This search looks for the biaxial strain in the (0001) plane at which the in-plane stress of HfSeS (P3m1) equals 2.1 GPa, to within 0.5 GPa. All runs are done with rev-vdW-DF2 in CP2K. Only -3, -1.5, +1.5 and +3 % are possible as settings for the runs.

At -1.5 %, the first value is -2.4 GPa. So far the result is too low. It is known that more stretching needs more tensile stress. This points to +1.5 % as the next setting, which gives 2.2 GPa. This result is close enough to the target, so no further run is needed. Between the runs, the value would be exactly 2.1 GPa at about +1.43 %, by interpolation.